This search looked for a crystal among 9 crystals that contain indium with an estimated Vickers hardness of 10.2 GPa, within 0.2 GPa. The estimated Vickers hardness was computed one candidate at a time, with PBE in the unnamed plane-wave code. Before the search, the bulk modulus of each candidate was collected from earlier calculations:

```
candidate,bulk modulus (GPa)
AlIn2AsP2 (P3m1),62
InP (zinc blende),60
In3BAs2P2 (R3m),61
Ga3In2As5 (C2),55
Ga3InAs2P2 (Fmm2),64
In3AsN2 (I-4m2),86
Ga5In3N8 (P3m1),146
AlGaIn4N6 (Cm),138
InBAsP (P-4m2),83
```

Among crystals that contain indium, a higher bulk modulus had mostly come with a higher estimated Vickers hardness in earlier results, so this trend was followed when picking candidates.

I started with AlIn2AsP2, which gave 4.9 GPa.

This was too low, so a crystal with a higher bulk modulus was chosen next: AlGaIn4N6, whose bulk modulus was 138 GPa. It gave 10.1 GPa.

This was the crystal that was being looked for, so the search ended.